We sought to identify which of 12 crystals that contain carbon has a density of 7.964 g/cm³, to within 0.300 g/cm³, by calculating the density of one candidate at a time with MACE-MPA-0 in MACE 0.3.16.

Below, the candidates are listed together with their previously known mean atomic mass.

<table>
<tr><th>candidate</th><th>mean atomic mass (u)</th></tr>
<tr><td>Al2Co6C (P4/mmm)</td><td>46.62</td></tr>
<tr><td>TaNbC2 (Ama2)</td><td>74.47</td></tr>
<tr><td>Nb2C (Pnnm)</td><td>65.94</td></tr>
<tr><td>Mn3Zn2Cr3C2 (P-4m2)</td><td>47.56</td></tr>
<tr><td>HfNbC2 (Imma)</td><td>73.85</td></tr>
<tr><td>ZnSe3C (R-3c)</td><td>62.86</td></tr>
<tr><td>TiTa2Nb2C5 (R-3m)</td><td>65.56</td></tr>
<tr><td>TiMo3C2N2 (P3m1)</td><td>48.47</td></tr>
<tr><td>Na2SnSbCO7 (P2_1/m)</td><td>34.20</td></tr>
<tr><td>CaPCN (R3m)</td><td>24.27</td></tr>
<tr><td>Zr2CS (P6_3/mmc)</td><td>56.63</td></tr>
<tr><td>Ti3VAl2C2 (P3m1)</td><td>34.07</td></tr>
</table>

For crystals that contain carbon, previous calculations indicate that those with a higher mean atomic mass mostly also have a higher density, and the next candidate was chosen on this basis.

The search started with CaPCN, yielding 2.052 g/cm³. Since the value was too low, ZnSe3C was calculated next, its mean atomic mass of 62.86 u being higher. The result was 4.829 g/cm³. With the result below the target, the search moved to TaNbC2, whose mean atomic mass is higher at 74.47 u, and obtained 10.539 g/cm³. A straight line through the last two results places the target at a mean atomic mass of about 69.23 u. Of the remaining candidates, Nb2C (65.94 u) comes closest, and it gave 7.805 g/cm³. As the value lies within the tolerance, this is the crystal sought, found after four runs.